One of 8 crystals that contain silver is to be identified whose net spin moment per atom comes to 0.20 μB, within 0.03 μB. The candidates are calculated in turn with r2SCAN in VASP 6.6.1. The structures used here are those obtained earlier by relaxation with PBE. The following table lists the candidates together with their density of states near the Fermi level, taken from earlier calculations.

```
candidate,structure,DOS within 0.2 eV of the Fermi level (states/eV per atom)
MnAl2Ag,P4/mmm,0.36
Co2Cu4Ag,C2/m,0.54
AlCoAg,P3m1,0.35
CrAgWS4,P2/m,0.29
CoAg,R-3m,0.53
CoNi3Ag2Sn2,Pm,0.56
CoCuAg2,P-6m2,0.43
CoAg,Cmmm,0.61
```

Within crystals that contain silver, those with a higher density of states near the Fermi level have in earlier results mostly shown a larger net spin moment per atom. The next candidate is chosen with this in mind. The first candidate is MnAl2Ag, whose net spin moment per atom comes out as 0.68 μB. Since the value is too high, the search moves to a lower density of states near the Fermi level and takes CrAgWS4 (0.29 states/eV per atom), which yields 0.21 μB. This crystal is therefore the one sought, and the search ends.